Which share of Li replaced by Na gives LiNbO3 (R3c) a lattice parameter a of 5.3400 Å, to within 0.0200 Å? This is determined by calculations with PBEsol in Quantum ESPRESSO. Calculations are limited to 0, 25, 50, 75 and 100 %.

The first run, at 0 %, gives 5.1342 Å. The value from the first run, taken at a range limit, is under the target. The search continues on the one open side with 25 %, which gives 5.2421 Å. The last two results, joined by a straight line, reach the target at about 48 %. At 50 %, the nearest available setting, the result is 5.3415 Å. That meets the target of 5.3400 Å. Search complete.

The runs are summarized below in the order in which they were performed.

| share replaced (%) | a (Å) |
|---|---|
| 0 | 5.1342 |
| 25 | 5.2421 |
| 50 | 5.3415 |